At which thickness of a film with (11-20) faces does the mean nearest-neighbour distance of LiTiO2 (R-3m) come to 1.929 Å, within 0.002 Å? The following runs with PBEsol in the unnamed code settle this. In this workflow the setting can take the values 4.3, 5.8, 7.2 and 8.6 Å and nothing in between.

Our first setting is 4.3 Å. The result is 1.924 Å.

Since the first run already sat at one end of the range and fell short, the search can only continue in one direction. The next run uses 5.8 Å and returns 1.928 Å. This meets the target within the tolerance, and the search is complete after two runs.